The goal is to find the strain along [010] under uniaxial stress at which the volume per atom of Al2In2BiSbAs2 (Pmm2) comes to 30.198 Å³, give or take 0.020 Å³. The tool for this is PET-OMat-S, run in UPET. Runs were possible at a fixed set of values, namely -3, -2, -1 and 0 %.

The search begins at 0 %, which gives 30.446 Å³. A known effect guides the next step: stretching a crystal usually gives it more volume. The value so far is too high. So the search moves to −1 %. That run gives 30.317 Å³.

By a linear estimate, the target lies near −1.9 %. The next run uses the closest setting, −2 %. It returns 30.187 Å³. This meets the target closely enough, and the search ends.